Using UPET with PET-OMat-S, we change the biaxial strain in the (001) plane for SnO2 (rutile) until its volume per atom lies within 0.050 Å³ of 12.907 Å³. Only -3, -1.5, 0, +1.5 and +3 % are available as settings for the runs.

At -3 %, the first result is 12.155 Å³.
The value so far is too low. Since stretching a crystal usually gives it more volume, the next setting is 0 %, which gives 12.627 Å³.
A linear estimate based on the last two runs gives about +1.8 %. The closest setting available is +1.5 %, with 12.886 Å³.
The result is close enough to 12.907 Å³, and the search ends here.